# Searching crystals of space group Pm for a wanted minimum optical phonon frequency

The aim is to find, among 13 crystals of space group Pm, one with a minimum optical phonon frequency of 101.0 cm⁻¹, within 5.0 cm⁻¹. We calculate the minimum optical phonon frequency for one candidate at a time with PET-OMat-S in UPET. The table below lists the bulk modulus of each candidate, as found in earlier calculations.

```
candidate    bulk modulus (GPa)
AlIn7Sb2As6               46.02
VPtSiGe                  146.02
Ga4TeSeS2                 30.74
Ti2NiIrSi4               155.85
Zr4Sb5P3                  76.26
Ti3WSi4                  163.58
Ta3Nb2VN6                328.98
In8Sb5As3                 39.58
Zr3NiSi4                 115.15
Co6Pd2Si7Ge              171.65
Hg3Pt3Sn2                 77.57
MnRhB2P2                 189.68
Ti3Ni4Si                 162.15
```

Among crystals of space group Pm, a higher bulk modulus has mostly gone with a higher minimum optical phonon frequency in earlier results, and the search uses that as a guide.

We start with Ta3Nb2VN6, which gives 148.7 cm⁻¹. The result is above the target, so the next candidate should have a lower bulk modulus. MnRhB2P2, with 189.68 GPa, comes out at 157.4 cm⁻¹. The rule of thumb fails for MnRhB2P2, whose result is further from the target. So the bulk modulus alone isn't enough, and the search continues. Since that is too high, we pick Zr4Sb5P3, whose bulk modulus is lower at 76.26 GPa. Its result is 66.8 cm⁻¹. A straight line through the last two results puts the target at a bulk modulus of about 119.07 GPa. Of the crystals left, Zr3NiSi4 comes nearest (115.15 GPa) and gives 103.2 cm⁻¹. That fits, so the search stops with this crystal.